Locating a desired minimum optical phonon frequency among crystals of space group P3m1

The aim was to identify which of 9 crystals of space group P3m1 had a minimum optical phonon frequency of 90 cm⁻¹ within 2 cm⁻¹. Candidates were calculated one after the other with PET-OMat-S in UPET.

For each candidate, the bulk modulus had been obtained in earlier calculations. These values are shown below.

| candidate | bulk modulus (GPa) |
|---|---|
| ZrVN2 | 231 |
| Al2InSbAs2 | 54 |
| Co2CuAg | 141 |
| Cd3HgTe2Se2 | 38 |
| HfNb2CN2 | 266 |
| MgHgS2 | 53 |
| Al3B3PN5 | 211 |
| InSbAsN | 60 |
| VCrMo4N6 | 315 |

Candidates were chosen according to earlier findings for crystals of space group P3m1, in which a higher bulk modulus mostly accompanied a higher minimum optical phonon frequency.

The calculation for InSbAsN, the first candidate, yielded 58 cm⁻¹.

Since the value fell short of the target, the next candidate was chosen with a higher bulk modulus. The calculation for Al3B3PN5 (211 GPa) yielded 90 cm⁻¹.

This crystal was accordingly the one sought, and no further candidates were examined after two runs.